This search goes through 10 crystals of four elements for a volume per atom of 11.1 Å³, within 0.3 Å³. PBE calculations in VASP 6.6.1 treat one candidate at a time. Each candidate's mean atomic mass, known beforehand, is given below.

| candidate | mean atomic mass (u) |
|---|---|
| Tb3Fe2SiGe (Pbcm) | 98 |
| LaAl2BiO6 (P4/nbm) | 50 |
| Ge3SnTe2Se2 (Pm) | 94 |
| YScIn2N4 (C2) | 52 |
| K3NaCr2O8 (P-3m1) | 27 |
| Hf2NbMoN4 (I-4m2) | 75 |
| MgZnCu2O4 (Pmmm) | 35 |
| MnFe3CoPd3 (P-4m2) | 75 |
| V3Al3Bi2Sb (C2) | 86 |
| YScIn2N4 (P1) | 52 |

In earlier results for crystals of four elements, mean atomic mass and volume per atom mostly rise together. A candidate with a higher mean atomic mass is therefore expected to have a larger volume per atom. First: MnFe3CoPd3. Result: 13.6 Å³. That is too high, so the next candidate has a lower mean atomic mass: YScIn2N4 (C2), at 52 u. It gives 13.1 Å³. The last result is too high. A lower mean atomic mass points to LaAl2BiO6 (50 u), which gives 11.1 Å³. A match. Search finished after three runs.